Which of the crystals that contain cobalt has the desired longitudinal speed of sound?

Which of the 11 crystals that contain cobalt has a longitudinal speed of sound within 0.070 km/s of 5.298 km/s? I calculated the candidates in turn with PET-OMat-S, using UPET 0.3.1. The candidates and their known mean atomic masses are as follows.

<table>
<tr><th>candidate</th><th>mean atomic mass (u)</th></tr>
<tr><td>TiTaCo6 (P-6m2)</td><td>72.8</td></tr>
<tr><td>TiCo6Si6 (P6/mmm)</td><td>43.8</td></tr>
<tr><td>CoNiRu2 (P-6m2)</td><td>79.9</td></tr>
<tr><td>Sc4Fe3CoRh4 (P2/m)</td><td>68.2</td></tr>
<tr><td>Fe2CoPt5 (I4/mmm)</td><td>143.3</td></tr>
<tr><td>CoRh (Pm)</td><td>80.9</td></tr>
<tr><td>LuInCo2 (Pmma)</td><td>101.9</td></tr>
<tr><td>Mg2CdCoO4 (Pm)</td><td>35.5</td></tr>
<tr><td>Fe7Co5Ni2 (P2/m)</td><td>57.4</td></tr>
<tr><td>CoIrSi4 (P4/mmm)</td><td>60.6</td></tr>
<tr><td>Nb3Co7W3 (R3m)</td><td>95.6</td></tr>
</table>

For crystals that contain cobalt, previous results indicate that the mean atomic mass and the longitudinal speed of sound tend to move in opposite directions: where the mean atomic mass is higher, the longitudinal speed of sound is mostly lower. This informs the order of candidates.

For the first candidate, Fe2CoPt5, the longitudinal speed of sound comes out as 4.324 km/s.

That is too low, so the next candidate should have a lower mean atomic mass: LuInCo2, at 101.9 u. It gave 3.952 km/s.

The result for LuInCo2 moved away from the target, against the rule of thumb, so the mean atomic mass is evidently not all that counts. Since the result is below the target, I chose a crystal with a lower mean atomic mass, namely Fe7Co5Ni2 (57.4 u), which gave 5.272 km/s.

This crystal is therefore the one that was sought.